This search looks for the pressure that brings the density of GaCuI4 (P2/m) to 6.41 g/cm³ within 0.05 g/cm³. All runs use PBE+D3(BJ) in GPAW. Only the settings 0, 1.5, 3, 4.5 and 6 GPa were available for the runs.

The search begins at 0 GPa, with a result of 5.84 g/cm³. It is known that pressure raises the density. With the current value too low, this points to 1.5 GPa, and the result there is 6.18 g/cm³. Drawing a straight line through the last two results puts the target at about 2.5 GPa. Of the available settings, 3 GPa is nearest, and it gives 6.43 g/cm³. Here the target of 6.41 g/cm³ is met within the tolerance, after three runs in total.